Here we search 12 crystals that contain sulfur for one with a volume per atom of 19.46 Å³, with a tolerance of 0.20 Å³. Each step is an LDA calculation in GPAW for a single candidate. Before starting, it helps to list what we already know: the mean atomic mass of every candidate.

```
candidate	mean atomic mass (u)
PtSnSe2S2 (P3m1)	89.3
NbSeS (P6_3mc)	68.0
Ga4SeS3 (P3m1)	56.8
ReSnS4 (P-6m2)	72.2
Sc2GeS4 (I-4m2)	41.5
ZrMoS4 (P-6m2)	52.6
Ti2FeS4 (C2/m)	40.0
CdCu2SnSe2S2 (Fmm2)	72.5
Mg3ZnS4 (P4/mmm)	33.3
Pb2SeS (P4/mmm)	131.4
ZrSiS (P4/nmm)	50.5
ZnCu2GeS4 (I-42m)	49.2
```

When we look at earlier results for crystals that contain sulfur, a higher mean atomic mass tends to go with a larger volume per atom. That gives us a sensible way to choose.

We start with ZrSiS. The calculation gives 16.22 Å³.

To bring the value up toward the target, we try CdCu2SnSe2S2, with a higher mean atomic mass of 72.5 u. The result is 21.57 Å³.

A linear estimate from the last two results suggests a mean atomic mass of about 63.8 u. Among the crystals still left, NbSeS is nearest, at 68.0 u. Its result is 19.57 Å³.

This lies within the tolerance, so the search ends with this crystal.